Selection by mean nearest-neighbour distance among crystals of space group Cm

Calculations with PBE in VASP 6.6.1 are used to identify, among 12 crystals of space group Cm, a crystal with a mean nearest-neighbour distance of 2.212 Å, within 0.020 Å. Candidates are taken one at a time. The candidates and their known mean atomic mass are listed below.

| candidate | mean atomic mass (u) |
|---|---|
| W2MoSi4Ge2 | 80 |
| PtGeSb2TeSe4 | 106 |
| Nb3W3C2N4 | 76 |
| Zr2HfTiO8 | 45 |
| ZrHfTa2Nb2N6 | 75 |
| ZrHfTi2Si8 | 49 |
| ZnSn2PbO6 | 61 |
| CdCo2O3 | 46 |
| Al2Ga3As4P | 59 |
| Sc4Al2InN7 | 32 |
| CuSn5O6 | 63 |
| Y2ScBN4 | 36 |

Among crystals of space group Cm, earlier calculations indicate that those with a higher mean atomic mass generally also have a larger mean nearest-neighbour distance, and the selection was made on this basis.

1. For the first candidate, PtGeSb2TeSe4, the mean nearest-neighbour distance comes out as 2.604 Å.
2. The value exceeds the target. The next candidate therefore has a lower mean atomic mass: ZrHfTa2Nb2N6, at 75 u, which gives 2.203 Å.

As the result lies within the tolerance, the search ended with this crystal.